Determination of the pressure at which CdS (P6_3mc) attains a specified lattice parameter c

At what pressure does the lattice parameter c of CdS (P6_3mc) reach 33.158 Å, within 0.040 Å? Calculations with Stillinger-Weber in LAMMPS 22 Jul 2025 are used to answer this. Calculations are available at the following settings only: 0, 1.5, 3 and 4.5 GPa.

The initial run is made at 0 GPa and gives 33.688 Å.

Given that pressure usually shortens the lattice parameters, a value that is too high points towards 1.5 GPa. The run at that setting gives 33.423 Å.

Linear estimation from the last two runs suggests 3.0 GPa. Taking the nearest available setting, 3 GPa, one obtains 33.175 Å.

This falls within the tolerance of the target, so the search ends.